We have 12 crystals of three elements, and we want the one whose entropy at 298 K comes to 44.4 J/(K·mol of atoms), give or take 0.8 J/(K·mol of atoms). Each candidate gets its own PET-OMAD-S calculation in UPET. The table below lists the mean nearest-neighbour distance for each candidate, taken from earlier calculations.

```
candidate     structure  mean nearest-neighbour distance (Å)
Sc4Sb3P           Pm-3m                               2.8422
TiVC2            P4/mmm                               2.0967
SiGe3O8            Immm                               1.8306
Al3AsP2            P3m1                               2.3815
Al3SbAs2          I-4m2                               2.5061
KZnSb            P4/nmm                               2.9898
TaSiBi           P4/nmm                               2.7276
ScCu2Si2         I4/mmm                               2.4200
NaLiS      half-Heusler                               2.6626
NaAlGe     half-Heusler                               2.7324
TiNb2C3            Immm                               2.1858
GaAlP2            P-4m2                               2.3610
```

Earlier results for crystals of three elements show that those with a larger mean nearest-neighbour distance mostly have a higher entropy at 298 K, and we use this to guide the choice.

First up is Al3SbAs2, with an entropy at 298 K of 30.0 J/(K·mol of atoms).

This is below the target. The next crystal is KZnSb, whose mean nearest-neighbour distance of 2.9898 Å is larger. It gives 44.2 J/(K·mol of atoms).

That settles it: this is the crystal we were looking for, found after two runs.